### Mo4Se5S3 (Cm): choosing the strain along [010] under uniaxial stress to obtain a given volume per atom

We seek the strain along [010] under uniaxial stress at which Mo4Se5S3 (Cm) attains a volume per atom of 19.438 Å³, within 0.010 Å³, using r2SCAN+D3(BJ) calculations in VASP. Calculations are, however, available only at -1, -0.5, 0, +0.5 and +1 %, so the answer must be drawn from these settings alone.

The calculation at 0 % returns 19.544 Å³.

−1 % is the setting taken next. The reasoning is straightforward: the value is at present too high, and stretching a crystal usually gives it more volume. At −1 % the calculation gives 19.445 Å³. This falls within the tolerance, and the search concludes after two runs.